# Screening films that contain gallium for a target ionisation energy

We sought, among 10 films that contain gallium, a crystal with an ionisation energy of 5.3 eV to within 0.1 eV. Candidates were calculated one after another with PBE using VASP. Prior to these calculations, the geometries were relaxed with LDA. As a starting point, the table below lists the band gap of each candidate as obtained in earlier calculations.

| candidate | crystal structure | film | band gap (eV) |
|---|---|---|---|
| BeGaAgS3(100) | P-1 | 14.6 Å | 0.91 |
| GaInSb2(11-20) | R3m | 4.4 Å | 1.06 |
| Ga3AsP2(100) | I-4m2 | 5.8 Å | 0.17 |
| GaInN2(11-20) | – | 8 Å, In at the surface | 0.82 |
| AgGaS2(110) | I-42d | 4.0 Å | 2.58 |
| RbGaHF3(100) | – | 7 Å, H at the surface | 6.04 |
| RbGaF4(100) | – | 7 Å, F at the surface | 5.55 |
| GaAlAs2(010) | Cm | 9.9 Å | 1.38 |
| RbGaBrF3(100) | – | 7 Å, Br at the surface | 4.27 |
| Y2Ga5In3N10(11-20) | – | 8 Å, Y at the surface | 1.26 |

Among films that contain gallium, a larger band gap has mostly been found together with a higher ionisation energy in earlier results, and the selection of candidates was guided accordingly. For RbGaF4(100), the first candidate, the calculation yields 8.5 eV. To lower the result, we selected a crystal with a smaller band gap: GaInN2(11-20), at 0.82 eV. Its calculation yields 5.3 eV. This crystal thus satisfies the target of 5.3 eV within the tolerance and is the one sought.